From a set of 15 crystals of the CdI2 type, a crystal with a mean nearest-neighbour distance of 2.339 Å (tolerance 0.030 Å) is sought. The calculations are carried out with rev-vdW-DF2 in Quantum ESPRESSO, for one candidate at a time.

The following table lists the candidates together with their mean atomic mass, which is already known.

| candidate | mean atomic mass (u) |
|---|---|
| CoTe2 | 104.7 |
| SnSe2 | 92.2 |
| MgI2 | 92.7 |
| BeCl2 | 26.6 |
| TiSe2 | 68.6 |
| RuSe2 | 86.3 |
| TiS2 | 37.3 |
| WSe2 | 113.9 |
| CdI2 | 122.1 |
| SiTe2 | 94.4 |
| IrTe2 | 149.1 |
| PtSe2 | 117.7 |
| ZrTe2 | 115.5 |
| GeI2 | 108.8 |
| VS2 | 38.4 |

For crystals of the CdI2 type, previous results show a tendency for the mean nearest-neighbour distance to be larger where the mean atomic mass is higher. This is used to guide the search. The search begins with PtSe2, for which the calculated mean nearest-neighbour distance is 2.536 Å. With the value too high, RuSe2 is chosen next for its lower mean atomic mass of 86.3 u. The calculation returns 2.487 Å. That is too high, so the next candidate has a lower mean atomic mass: TiSe2, at 68.6 u. It gives 2.554 Å. For TiSe2 the value moved in the wrong direction. This indicates that the mean atomic mass does not fully determine the result, and the search goes on. With the value too high, VS2 is chosen next for its lower mean atomic mass of 38.4 u. The calculation returns 2.344 Å. This lies within the tolerance around the target of 2.339 Å, so this crystal is the one sought. The search required four runs.